We had 10 crystals of three elements and wanted one with a band gap of 2.2 eV, give or take 0.1 eV. Each candidate took its own LDA calculation in GPAW 26.7.0, one after the other. All the crystal structures had been relaxed beforehand with PBEsol, and those were the structures the calculations used.

This was the mean atomic mass we already knew for each candidate:

```
candidate  structure  mean atomic mass (u)
CdHg3Te4       P-4m2                153.07
V2Ir9W           R3m                167.98
NbAlO4         P-4m2                 30.65
GaTlBi2        P-4m2                173.02
Lu2Ti2O7       Fd-3m                 50.70
MgZrO3        I4/mcm                 32.71
HfSnS3          Pnma                 78.68
TaNb3Sb4          C2                118.34
Cs2SnI6        Fm-3m                127.33
SnSiO4        C222_1                 35.13
```

Earlier work on crystals of three elements had shown that a higher mean atomic mass mostly meant a smaller band gap, so we chose accordingly.

The search began with TaNb3Sb4, at 0.0 eV.

It was too low, so we went for a crystal with a lower mean atomic mass. That was NbAlO4, at 30.65 u, and it came out at 2.2 eV.

This was the crystal we wanted, so we stopped there.